Which pressure gives Ni5AuSn6 (R-3) the density we want?

At which pressure does the density of Ni5AuSn6 (R-3) reach 10.025 g/cm³, within 0.040 g/cm³? I answer this with PBEsol calculations in VASP. For this exercise, runs are possible at 0, 4, 8 and 12 GPa only.

I start at 0 GPa and get 9.446 g/cm³. The current result is too low. I use the fact that pressure raises the density to choose the side, and run 8 GPa. The result is 9.998 g/cm³. This meets the target of 10.025 g/cm³ within the tolerance, and the search stops.